Finding the pressure at which Ta2Nb5VN8 (P3m1) reaches the wanted change in volume per atom

We look for the pressure at which Ta2Nb5VN8 (P3m1) has a change in volume per atom of -2.657 %, within 0.200 %. All runs use PBE in the unnamed code. Calculations can be run at 3, 6, 9 and 12 GPa and at no other settings.

Starting at 9 GPa gives -3.698 %. This is too low, and one run does not show which way to go, so a second run follows at 6 GPa. It gives -2.537 %.

The target, -2.657 %, is met within tolerance. Search complete. An interpolation between the runs gives about 6.31 GPa for exactly -2.657 %.